Among 11 crystals of two elements, we look for a Debye temperature of 986.51 K, allowing a tolerance of 20.00 K. The Debye temperature is computed with CHGNet 0.3.0 in the chgnet package, one candidate at a time. The volume per atom of each candidate is known from earlier calculations and is listed in the following table.

```json
[
  {"candidate": "SiO2 (P6_222)", "volume per atom (Å³)": 14.1},
  {"candidate": "InN (wurtzite)", "volume per atom (Å³)": 16.1},
  {"candidate": "Mg2Pd (antifluorite)", "volume per atom (Å³)": 21.3},
  {"candidate": "WO3 (P4/nmm)", "volume per atom (Å³)": 14.5},
  {"candidate": "AlP (wurtzite)", "volume per atom (Å³)": 20.9},
  {"candidate": "SiO2 (rutile)", "volume per atom (Å³)": 8.0},
  {"candidate": "AlN (wurtzite)", "volume per atom (Å³)": 10.6},
  {"candidate": "SnSe (rock salt)", "volume per atom (Å³)": 27.8},
  {"candidate": "Al2O3 (C2/m)", "volume per atom (Å³)": 9.7},
  {"candidate": "ZnSe (wurtzite)", "volume per atom (Å³)": 23.7},
  {"candidate": "InP (wurtzite)", "volume per atom (Å³)": 26.4}
]
```

Earlier results for crystals of two elements show that those with a larger volume per atom mostly have a lower Debye temperature. This tendency guides the choice among the candidates.

The search begins with InP. Its Debye temperature is 179.28 K. With the result below the target, we continue with SiO2 (rutile), whose volume per atom is smaller at 8.0 Å³. It gives 981.36 K. The search thus ends with this crystal, which meets the target within the tolerance.